### Ga2AsP (P3m1): determination of the biaxial strain in the (0001) plane required for a specified volume per atom

The task is to find the biaxial strain in the (0001) plane at which the volume per atom of Ga2AsP (P3m1) reaches 21.1 Å³, to within 0.1 Å³. Calculations with PBEsol in VASP 6.6.1 are used to answer it. Calculations can only be run at the following settings: -3, -1.5, 0, +1.5 and +3 %.

A first calculation at +1.5 % yields 21.8 Å³. The value so far is too high. Since stretching a crystal usually gives it more volume, the next setting is -1.5 %, on the side this indicates. It gives 20.8 Å³.

A straight line through the last two runs reaches the target at about -0.6 %. The nearest available setting is 0 %, which gives 21.3 Å³. The target of 21.1 Å³ falls between the results for the neighbouring settings -1.5 % and 0 %. Neither is within tolerance, so the search closes with no setting found. The best available is 0 % at 21.3 Å³, and a straight-line estimate puts the target near -0.6 %.